This brief records a search for the pressure that brings the lattice parameter a of Li2HfPbSe4 (Pmm2) to 3.833 Å, to within 0.003 Å, using WC as implemented in GPAW. The admissible settings are limited to 0, 1, 2 and 3 GPa.

The search begins at 0 GPa, which gives 3.895 Å. At this stage the result is too high. It is known that pressure usually shortens the lattice parameters. The search therefore moves to 1 GPa, where the value is 3.872 Å. The straight line through the previous two results meets the target at about 2.7 GPa. Taking the nearest available setting, 3 GPa, the value obtained is 3.832 Å. The value is sufficiently close to the target of 3.833 Å, and the search is complete after three runs.